Finding the pressure that gives ScTiN2 (P4/mmm) the mean nearest-neighbour distance we want

The question here is simple: which pressure gives ScTiN2 (P4/mmm) a mean nearest-neighbour distance of 2.165 Å, to within 0.002 Å? We answer it step by step with r2SCAN calculations in VASP. You cannot pick any setting you like, though. A run can be carried out at 0, 5, 10 and 15 GPa only.

Starting at 10 GPa, we obtain 2.152 Å. With the value currently too low, we can use the fact that pressure usually brings the atoms closer together. This points us to 0 GPa, which gives 2.178 Å. Using a linear estimate based on the last two runs, the target should lie at about 5.0 GPa. We try 5 GPa, the nearest available setting, which gives 2.165 Å. This is near enough to 2.165 Å, so we stop after three runs.